For MgZnO2 (P-6m2), we need the strain along [0001] under uniaxial stress at which its static permittivity comes to 12.07 within 0.30. We find it with PBEsol runs in VASP 6.6.1. The available settings are -0.8, 0, +0.8 and +1.6 %, and runs are limited to these.

Starting at 0 %, the calculation yields 11.41. The value is below the target. With only one point, the direction is unclear, so we try +0.8 % and get 12.85. The search ends without a match. Between the neighbouring settings 0 % and +0.8 % the results bracket 12.07, but both miss the tolerance. 0 % comes closest at 11.41. Interpolating linearly, the target would be reached at about +0.37 %.